## NbN (WC type): setting the minimum optical phonon frequency with the shear strain between [11-20] and [0001]

Using r2SCAN in the unnamed plane-wave code, we look for the shear strain between [11-20] and [0001] that brings the minimum optical phonon frequency of NbN (WC type) to 483.01 cm⁻¹, with a tolerance of 2.00 cm⁻¹. The available settings are limited to 0, +1.2, +2.4 and +3.6 %.

Starting at 0 %, the result is 520.35 cm⁻¹. The first run already used a setting at one end of the range, and its result came out too high. That leaves only the settings on one side, so the next run uses +1.2 %, which gives 511.19 cm⁻¹. The last step went the right way but not far enough, so we go on to +3.6 %. It gives 481.84 cm⁻¹. The result falls within the tolerance, so the search is finished after three runs. To hit 483.01 cm⁻¹ exactly, interpolation between the runs suggests a setting of about +3.50 %.